The share of Si replaced by Ge at which the Young's modulus of Si3Sn (Fmm2) reaches 66.9 GPa, within 0.6 GPa, was determined from GFN1-xTB calculations performed with tblite. The available settings are restricted to 0, 33.3, 66.7 and 100 %.

The search was started at 33.3 %, where 60.3 GPa was found. The first result is below the target, so a second point at 100 % was calculated to find the direction of change. A value of 54.1 GPa was obtained. The result moved away from the target. A run at 0 %, on the other side, gave 67.0 GPa. Agreement within the tolerance was thereby reached after three runs, and the search was ended.